**On the biaxial strain in the (100) plane needed for a given mean nearest-neighbour distance in Ni5Ge3 (C2/c)**

Calculations with PBEsol in GPAW 26.7.0 are used to find at which biaxial strain in the (100) plane the mean nearest-neighbour distance of Ni5Ge3 (C2/c) comes to 2.3513 Å, within 0.0020 Å. Runs could be performed at -3, -2, -1 and 0 % and at no other settings.

At −2 %, the first run yields 2.3380 Å. The value so far was too low. Since stretching a crystal usually moves its atoms apart, the next run moved to 0 %, which gave 2.3606 Å. By a linear estimate from the last two runs, the target lies at about −0.8 %. At −1 %, the nearest setting available, the value is 2.3503 Å. That result is within the tolerance, and no further runs were needed.